### Which thickness of a film with (010) faces gives Ca2PbO4 (Pbam) the wanted minimum direct gap

The target was a minimum direct gap of 2.861 eV for Ca2PbO4 (Pbam), within 0.006 eV, reached by varying the thickness of a film with (010) faces. The calculations used HSE06@PBE in GPAW. Structure relaxation had been done earlier with PBE. Runs were possible only at 5, 9.9, 14.9 and 19.8 Å.

At 5 Å, the first run gave 3.094 eV. An initial value above the target, obtained at the limit of the range, left settings on only one side to try. Next was 14.9 Å: 2.873 eV. Since the last step had not gone far enough, the search continued to 19.8 Å, which gave 2.858 eV. The result fell inside the tolerance, so no further runs were made. The search took three runs.